The search covers 12 crystals that contain tin. The target is a formation energy of -0.67 eV/atom with a tolerance of 0.03 eV/atom, and each candidate is calculated singly with PBE+D3(BJ) in VASP 6.6.1.

The table below lists the mean nearest-neighbour distance for each candidate. These values come from earlier calculations.

```
candidate,structure,mean nearest-neighbour distance (Å)
CdSn5O6,Pmm2,2.20
NbVSn2Te8,P2/m,2.85
InAu2HgSn,P-6m2,2.81
Sn4TeS7,P3m1,2.62
W2Sn2Se7S,Pm,2.54
Sn3Se2S4,C2/m,2.61
GeSnSbP,R3m,2.60
SnPF,P3m1,2.51
GeSnSb4Se8,Cm,2.78
Nb3SnSe2S6,Pm,2.48
SnBi2Sb2Te7,P-3m1,3.07
TiSn3SeS7,P3m1,2.55
```

The choice among candidates rests on a trend seen earlier for crystals that contain tin. There, a higher formation energy mostly accompanies a larger mean nearest-neighbour distance. The calculation begins with GeSnSb4Se8 and yields -0.29 eV/atom. The target lies below this value. The next crystal should have a smaller mean nearest-neighbour distance, and TiSn3SeS7, at 2.55 Å, is chosen. Its result is -0.69 eV/atom. This crystal is therefore the one sought, and the search ends.